We searched for the biaxial strain in the (001) plane at which SnF4 (I4/mmm) had a minimum direct gap of 3.64 eV, allowing a deviation of 0.01 eV. All runs used LDA in GPAW 26.7.0. We restricted ourselves to -1.6, -0.8, 0, +0.8 and +1.6 %, because no calculations could be carried out at any other setting.

The first run, at -0.8 %, gave 3.70 eV.

The result was too high. With only one point we could not know which way to go, so a second run at -1.6 % followed. It gave 3.73 eV.

A straight line through the last two runs reached the target at about +0.80 %. The nearest setting available was +0.8 %, which gave 3.65 eV.

The value lay within the tolerance, and the search was complete after three runs.